Which of 9 crystals of three elements has a minimum direct gap of 0.855 eV, to within 0.200 eV? The minimum direct gap is obtained candidate by candidate from r2SCAN+D3(BJ) calculations in GPAW. The candidates and their previously known mean atomic mass are as follows.

<table>
<tr><th>candidate</th><th>mean atomic mass (u)</th></tr>
<tr><td>Al2SbP (P3m1)</td><td>52</td></tr>
<tr><td>K2SiF6 (Fm-3m)</td><td>24</td></tr>
<tr><td>InB3N4 (Imm2)</td><td>25</td></tr>
<tr><td>Cu2SO4 (P2/c)</td><td>32</td></tr>
<tr><td>Al3BN4 (P-43m)</td><td>18</td></tr>
<tr><td>GaInS2 (P-6m2)</td><td>62</td></tr>
<tr><td>GeSnO3 (C2/m)</td><td>48</td></tr>
<tr><td>H2SeO3 (P1)</td><td>21</td></tr>
<tr><td>PHF2 (P2_12_12_1)</td><td>17</td></tr>
</table>

Earlier results for crystals of three elements show that those with a higher mean atomic mass mostly have a smaller minimum direct gap. This trend guides the choice of candidates.

Al3BN4 is taken first and gives 4.021 eV.

Since the result is too high, GeSnO3 is chosen next for its higher mean atomic mass (48 u). Its calculation yields 1.204 eV.

The last two results, taken on a straight line, point to a mean atomic mass of about 52 u. The closest remaining crystal, Al2SbP with 52 u, gives 0.799 eV.

Al2SbP meets the target with 0.799 eV, after three runs.